We search for the pressure at which the lattice parameter c of CaGa2 (P6_3/mmc) equals 7.2598 Å within 0.0100 Å, using r2SCAN in the unnamed code. Runs can only be done at 0, 0.5, 1 and 2 GPa. Nothing in between is available.

At 0 GPa, the first calculation yields 7.3642 Å. We know that pressure usually shortens the lattice parameters. With the value so far too high, the next setting to try is 1 GPa. It gives 7.2927 Å. The value moved toward the target without reaching it. Going further, to 2 GPa, gives 7.2300 Å. Settings 1 GPa and 2 GPa are neighbours, and their results enclose 7.2598 Å. Both miss the tolerance. The best available choice is 2 GPa, giving 7.2300 Å, while a straight line between the two results crosses the target at about 1.52 GPa.